There are 11 crystals that contain yttrium to choose from, and the one wanted has an effective hole mass of 0.303 mₑ, to within 0.050 mₑ. Its effective hole mass is found by calculations with PBE in VASP, done for one candidate after another.

For each candidate, the minimum direct gap has been calculated before, and the values are given in the table below.

```json
[
  {"candidate": "Y2ZrHgO6", "structure": "P2_1/c", "minimum direct gap (eV)": 2.443},
  {"candidate": "YScAlBiO6", "structure": "R3", "minimum direct gap (eV)": 2.656},
  {"candidate": "La2YAl3O9", "structure": "Cmmm", "minimum direct gap (eV)": 3.498},
  {"candidate": "YHSe", "structure": "P-6m2", "minimum direct gap (eV)": 1.912},
  {"candidate": "LuYSc2O6", "structure": "R32", "minimum direct gap (eV)": 3.534},
  {"candidate": "YSc2AlO6", "structure": "R32", "minimum direct gap (eV)": 3.429},
  {"candidate": "LaYSc2O6", "structure": "P4/mmm", "minimum direct gap (eV)": 2.563},
  {"candidate": "Y2GeS4", "structure": "I-4m2", "minimum direct gap (eV)": 1.413},
  {"candidate": "YAlIn2N4", "structure": "P3m1", "minimum direct gap (eV)": 0.743},
  {"candidate": "YAl3N4", "structure": "Cmmm", "minimum direct gap (eV)": 1.754},
  {"candidate": "YSc2AlN4", "structure": "Cm", "minimum direct gap (eV)": 1.337}
]
```

Earlier results for crystals that contain yttrium show that those with a larger minimum direct gap mostly also have a larger effective hole mass. This was used to guide the choice of candidates.

YSc2AlO6 is calculated first, with a result of 0.795 mₑ. The value is too high. The next choice is therefore YScAlBiO6, which has a smaller minimum direct gap of 2.656 eV, and its result is 3.457 mₑ. Against the rule of thumb, YScAlBiO6 gives a value further from the target. So the minimum direct gap is only a rough guide, and more candidates are tried. Since the result is above the target, a crystal with a smaller minimum direct gap is chosen next. This is YAlIn2N4, whose minimum direct gap is 0.743 eV, and it gives 0.338 mₑ. The result is within the tolerance, which means this crystal is the answer, found after three runs.